Adjusting pressure to reach a chosen volume per atom in Pt9Re (P-6m2)

Goal for Pt9Re (P-6m2): find the pressure that gives a volume per atom of 14.54 Å³, to within 0.03 Å³. Runs are done in GPAW at the LDA level. The available settings are 0, 3, 6 and 12 GPa, and no others can be run.

Beginning with 0 GPa, the value comes out at 14.71 Å³. Current value too high. As pressure lowers the volume per atom, 6 GPa is the setting to try now. It gives 14.43 Å³. On a linear estimate the target lies at about 3.6 GPa. The closest setting that can be run is 3 GPa: 14.56 Å³. This meets the target of 14.54 Å³. Search ends.

In the order they were carried out, the runs were as follows.

| pressure (GPa) | volume per atom (Å³) |
|---|---|
| 0 | 14.71 |
| 6 | 14.43 |
| 3 | 14.56 |